Calculations with WC in Quantum ESPRESSO are used to find, among 11 crystals that contain bromine, a crystal with a minimum direct gap of 1.029 eV, within 0.100 eV. The candidates are treated one at a time. Prior to these calculations, the crystal structures were relaxed with PBEsol.

The following table lists the known mean atomic mass of each candidate.

| candidate | mean atomic mass (u) |
|---|---|
| Rb2BrClO6 (Cm) | 38.23 |
| Bi4BrNO4 (C2/m) | 99.38 |
| Cs2GePbBr6 (Fm-3m) | 102.51 |
| La2Br3Cl3 (Pm) | 77.99 |
| In2IBr (Amm2) | 109.11 |
| Cs2BrClO6 (Cm) | 47.72 |
| RbTlBr4 (P2_1/c) | 101.58 |
| TlPbBrCl2 (Pmma) | 112.48 |
| CsKAgBiBr6 (F-43m) | 96.83 |
| BaBrF (P4/nmm) | 78.74 |
| Tl3IBr2 (P-6m2) | 149.97 |

Among crystals that contain bromine, a higher mean atomic mass has generally been found to accompany a smaller minimum direct gap in earlier results. The selection of candidates is guided accordingly.

For Cs2BrClO6, the first crystal considered, the minimum direct gap comes out as 4.001 eV. To lower the result, a candidate with a higher mean atomic mass is selected, namely In2IBr (109.11 u). It yields 0.872 eV. The straight line defined by the last two results reaches the target at a mean atomic mass of approximately 106.03 u. The next calculation is therefore made for Cs2GePbBr6, whose mean atomic mass of 102.51 u is closest, and gives 0.882 eV. Since the result falls short of the target, the next candidate is chosen with a lower mean atomic mass. This is RbTlBr4, with a mean atomic mass of 101.58 u, and its calculation yields 1.099 eV. The result matches the target of 1.029 eV within the tolerance, so this crystal is identified as the one sought.